Which of 12 films with (001) faces that contain oxygen has an ionisation energy of 6.84 eV, within 0.10 eV? Candidates are calculated one at a time, using r2SCAN in VASP. The structures were relaxed beforehand with PBEsol.

Each candidate has a band gap from earlier calculations. These are listed below.

| candidate | crystal structure | film | band gap (eV) |
|---|---|---|---|
| TiMoN2O2(001) | C2/m | 12.6 Å | 1.606 |
| Ti3Ta2O10(001) | – | 7 Å, Ta at the surface | 0.274 |
| GeO2(001) | rutile | 5.8 Å | 2.877 |
| NbGaO4(001) | C2/m | 6.3 Å | 4.204 |
| Ti3Se2O4(001) | – | 7 Å, Se at the surface | 0.828 |
| Si5S2O8(001) | – | 9 Å, S at the surface | 3.414 |
| Ge3Sn2O10(001) | – | 7 Å, Sn at the surface | 0.601 |
| Li2CO3(001) | C2/c | 8.4 Å | 5.827 |
| MgTa2O6(001) | P4_2/mnm | 18.4 Å | 3.163 |
| LiGaO2(001) | I4_1/amd | 10.7 Å | 2.167 |
| AlPO4(001) | P2_1 | 4.5 Å | 6.396 |
| In2O3(001) | C2/c | 5.3 Å | 1.994 |

Earlier results for films with (001) faces that contain oxygen show a trend. Those with a larger band gap mostly have a higher ionisation energy. This guides the choice.

AlPO4(001) is calculated first. It gives 8.71 eV.

The result is too high. Next is MgTa2O6(001), with a smaller band gap (3.163 eV). It gives 7.78 eV.

The result exceeds the target. So the search moves to a smaller band gap, picking In2O3(001) (1.994 eV). The result is 7.01 eV.

The linear estimate calls for a band gap near 1.736 eV. The closest remaining candidate is TiMoN2O2(001), with 1.606 eV. The result is 6.61 eV.

The target of 6.84 eV was not reached. The results point to a band gap between 1.606 eV and 1.994 eV for the wanted crystal. This follows from the rule that guided the search. No untried candidate has a band gap in that window. The best result was 7.01 eV, for In2O3(001).